## On the choice of strain along [100] under uniaxial stress that gives SnSiO4 (P2_1/c) a desired density

For SnSiO4 (P2_1/c), the aim is to find the strain along [100] under uniaxial stress at which the density comes to 5.976 g/cm³ within 0.006 g/cm³. Calculations with LDA, carried out in SIESTA, settle the matter. Runs are possible at no settings other than -1, 0, +1 and +2 %, so the question can be answered only to within the spacing of this set.

A first calculation at 0 % yields 6.015 g/cm³. It is known that stretching a crystal usually lowers its density. With the current value too high, this fixes the side on which the search must continue, and the run with +2 % returned 5.959 g/cm³. A linear estimate from the last two results places the target at about +1.4 %, so the next run is made at +1 %, the closest setting available, and gives 5.987 g/cm³. The search ends without a setting that meets the tolerance. The neighbouring settings +1 % and +2 % give results on either side of 5.976 g/cm³, but neither lies close enough to it. The nearer of the two is +1 %, with 5.987 g/cm³, and a straight line between the two results reaches 5.976 g/cm³ at about +1.4 %.